At which share of Ta replaced by Nb does the bulk modulus of TaB2 (P6/mmm) come to 314.22 GPa? The tolerance is 0.80 GPa. Runs are done with PBEsol in VASP. The choice is limited to 0, 33.3, 66.7 and 100 %. Runs at other settings are not possible.

The first run is at 66.7 %. It gives 308.52 GPa. Below target. With one point the trend is unknown, so 100 % is tried next. Result: 302.84 GPa.

The last two points on a straight line give about 33 % for the target. The run goes to 33.3 %, the nearest option, and gives 314.09 GPa. This is within the tolerance. The search ends here.